Candidates: 13 crystals that contain mercury. Wanted: a shear modulus of 8 GPa, tolerance 1 GPa. The shear modulus is computed candidate by candidate with PET-OMat-S in UPET 0.3.1.

The mean nearest-neighbour distance of each candidate is known from earlier calculations. The table below lists them.

| candidate | mean nearest-neighbour distance (Å) |
|---|---|
| MgHgTeSe (P3m1) | 2.720 |
| ZnHg8Te6S3 (P31m) | 2.684 |
| Cs2HgPbBr6 (P4/mmm) | 3.093 |
| MgHg4Te2Se3 (R3m) | 2.735 |
| Li4NiHg2Sn (R3m) | 2.655 |
| Zn2CdHgO4 (P3m1) | 2.055 |
| HgTe (P3_221) | 2.737 |
| Hg5Te4Se (R3m) | 2.832 |
| Hg5SeS4 (Cm) | 2.607 |
| Ac4CuHgGe2 (R-3m) | 3.311 |
| HgS (P6_3mc) | 2.597 |
| Zn2HgTe3 (P1) | 2.695 |
| K3NaHg8 (P3m1) | 3.330 |

For crystals that contain mercury, earlier results link mean nearest-neighbour distance and shear modulus. A larger mean nearest-neighbour distance mostly means a lower shear modulus. The next candidate is chosen on that basis. Candidate 1 is MgHg4Te2Se3. The calculated shear modulus is 14 GPa. Too high. So the next pick has a larger mean nearest-neighbour distance. Cs2HgPbBr6, with 3.093 Å, gives 8 GPa. This crystal fits. The search is complete after two runs.